**Which biaxial strain in the (0001) plane brings Si3Ge6Sn5 (R3m) to the wanted mean nearest-neighbour distance**

At which biaxial strain in the (0001) plane does Si3Ge6Sn5 (R3m) reach a mean nearest-neighbour distance of 2.510 Å, within 0.001 Å? I worked this out with PBEsol calculations in VASP 6.6.1. Runs are possible at -1.5, -1, -0.5 and 0 % and at no setting in between.

I started at 0 %, which gave 2.513 Å. With the current value too high, and given that stretching a crystal usually moves its atoms apart, the sensible next step was -0.5 %. It produced 2.508 Å. Neither of the adjacent settings -0.5 % and 0 % gets within the tolerance, although 2.510 Å lies between what they give. The best of them is -0.5 %, with 2.508 Å. By linear interpolation the target would be reached at about -0.30 %, which is not one of the available settings.